### Which of the films with (100) faces has the wanted ionisation energy

Which of 8 films with (100) faces comes to an ionisation energy of 4.90 eV, within 0.08 eV, is found by calculating the candidates one after another with PBEsol in GPAW. Earlier calculations already provide the band gap of each candidate, as listed below.

| candidate | crystal structure | film | band gap (eV) |
|---|---|---|---|
| Te8Se(100) | C2 | 7.4 Å | 0.762 |
| SiGe4Sn(100) | Imm2 | 8.2 Å, H-capped | 0.721 |
| Sr2MgWO6(100) | I4/m | 11.1 Å | 1.868 |
| In2O3(100) | C2/m | 11.6 Å | 0.742 |
| ZnSb2O6(100) | P4_2/mnm | 4.7 Å | 1.667 |
| Zn5Te4Se(100) | I-4 | 18.9 Å | 1.152 |
| Pb5TeSe4(100) | C2/m | 6.3 Å | 0.479 |
| RbTlO(100) | P4/nmm | 10.2 Å | 0.666 |

Previous results for films with (100) faces point to a pattern. Those with a larger band gap tend to have a higher ionisation energy, and this pattern steers the search.

The first candidate is SiGe4Sn(100), whose ionisation energy comes out at 4.44 eV.

Too low, so we move to a larger band gap. The choice is Te8Se(100), whose band gap is 0.762 eV, and its result is 4.86 eV.

This is close enough to the target of 4.90 eV, so this crystal is the one the search was looking for, found after two runs.